## CrPt3 (Cu3Au type): the share of Pt replaced by Pd required for a given density

Calculations with PBEsol in the unnamed code were used to find the share of Pt replaced by Pd at which CrPt3 (Cu3Au type) has a density of 14.9 g/cm³, within 0.4 g/cm³. The settings at which runs are possible are limited to 0, 33.3, 50, 83.3 and 100 %.

A value of 10.9 g/cm³ was obtained from the first run, at 100 %. Since the first run already used an extreme setting and its value came out too low, the search could only continue in one direction. The next run was made at 50 %, which gave 14.7 g/cm³. The tolerance is met by this value, so the search was concluded.